At what biaxial strain in the (001) plane is the density of RbAlO2 (Pna2_1) equal to 3.860 g/cm³, within 0.007 g/cm³? PBE calculations in VASP give the answer. The available settings are -3, -2, -1 and 0 %, and no others can be run.

Starting at -1 % gives 3.744 g/cm³.

The value so far is too low. Since stretching a crystal usually lowers its density, the next setting is -2 %. It gives 3.796 g/cm³.

A straight line through the two latest runs points to about -3.2 %. The run at -3 %, closest to it, gives 3.858 g/cm³.

The result lies within the tolerance, so no further run is needed.